Calculations with PBEsol in VASP are used to find the biaxial strain in the (001) plane at which the volume per atom of MgTiO3 (C2/m) equals 10.764 Å³ within 0.020 Å³. The available settings are 0, +1, +2 and +3 %. No other setting can be run.

Starting at 0 %, the result is 10.410 Å³. It is known that stretching a crystal usually gives it more volume. Because the current value is too low, the next run used +1 % and obtained 10.532 Å³. By a straight line through the last two runs, the target lies at about +2.9 %. Taking the nearest setting, +3 %, the result is 10.767 Å³. Since the result is within the tolerance, the search ends.